Finding the biaxial strain in the (0001) plane that gives ZnGaPS (R3m) a chosen density

This section finds the biaxial strain in the (0001) plane at which the density of ZnGaPS (R3m) comes to 4.02 g/cm³, within 0.01 g/cm³, using calculations with SevenNet-l3i5 in SevenNet. Calculations are available only at -1.5, -1, -0.5 and 0 %.

Starting at -1 %, the result is 4.04 g/cm³. The value found up to this point is too high. Stretching a crystal usually lowers its density, so the search moves to -0.5 %, where the result is 4.02 g/cm³. Since the value is now within the tolerance, no further runs are needed. The search took two runs in all.